We calculate the maximum zone-centre vibration frequency of Si4Ge3Sn4C5 (Pm) with MACE-MPA-0 in MACE at several values of the share of Sn replaced by Pb until it equals 627 cm⁻¹ within 1 cm⁻¹. The calculations can be run at 25, 50, 75 and 100 % and at no other setting.

First, at 75 %, the result is 615 cm⁻¹. Too low, but which way to go is not yet known. At 100 %: 603 cm⁻¹.

A straight line through the last two runs reaches the target near 50 %. The nearest available setting, 50 %, gives 621 cm⁻¹. A linear estimate puts the target at about 33 %, so 25 % is next and gives 628 cm⁻¹. The target of 627 cm⁻¹ is met within the tolerance, and the search stops here.